The aim was to find, among 11 crystals that contain zirconium, a crystal with an effective electron mass of 0.310 mₑ within 0.020 mₑ. Calculations used rSCAN in VASP, one candidate after another. We list below the minimum direct gap of each candidate. The values come from earlier calculations.

| candidate | minimum direct gap (eV) |
|---|---|
| Zr2Hf3O10 (I4/mmm) | 4.0 |
| BaSrZr2O6 (Imm2) | 4.1 |
| Mg2ZrSnO6 (Fm-3m) | 1.6 |
| BaSc2ZrO6 (P4/mmm) | 1.7 |
| Zr2HfO6 (P-3m1) | 4.2 |
| ZrGeO4 (Cmmm) | 1.9 |
| ZrSnO4 (Pnc2) | 3.8 |
| ZrSnPb2O6 (P4mm) | 3.0 |
| BaZrAl2O6 (P4/mmm) | 2.5 |
| Zr3Si5C8 (P-4) | 0.7 |
| Zr3HfO8 (P-4m2) | 4.7 |

We guided the choice by a trend seen in earlier results for crystals that contain zirconium. Those with a larger minimum direct gap mostly show a larger effective electron mass.

The first candidate is ZrGeO4. Its effective electron mass is 0.397 mₑ.

The result exceeds the target. Mg2ZrSnO6, with its smaller minimum direct gap of 1.6 eV, gives 0.308 mₑ.

It is therefore the crystal we were looking for. The search took two runs.